# Finding the share of P replaced by Sb that gives AlP (zinc blende) a chosen maximum zone-centre vibration frequency

The target is a maximum zone-centre vibration frequency of 365 cm⁻¹ for AlP (zinc blende), within 5 cm⁻¹, and the variable to adjust is the share of P replaced by Sb. Each run was a calculation with PBEsol in VASP. Because the available runs cover just 0, 25, 50, 75 and 100 %, the question can only be answered to the resolution of these settings.

The first run, at 50 %, gives 383 cm⁻¹. The value is above the target, but with only one result the direction is unclear, so I tried 25 % next, which gives 404 cm⁻¹. The last two runs, joined by a straight line, point to about 71 %. At 75 %, the closest setting to that, the value is 363 cm⁻¹. This lies close enough to the target of 365 cm⁻¹, and the search was therefore stopped after three runs.